Adjusting the thickness of a film with (0001) faces to bring GaRu3 (P6_3/mmc) to a target mean nearest-neighbour distance

GaRu3 (P6_3/mmc): which thickness of a film with (0001) faces gives a mean nearest-neighbour distance of 2.615 Å, to within 0.002 Å? Calculations with PET-OMAD-S in UPET 0.3.1 should answer this. The available settings are 4.3, 6.5, 8.6 and 10.8 Å. No runs are possible between or beyond them.

First run at 8.6 Å: 2.605 Å.

Since the value is too low and one run cannot show the trend, a run at 10.8 Å follows. It gives 2.615 Å.

This is close enough to 2.615 Å, so the search ends here, after two runs.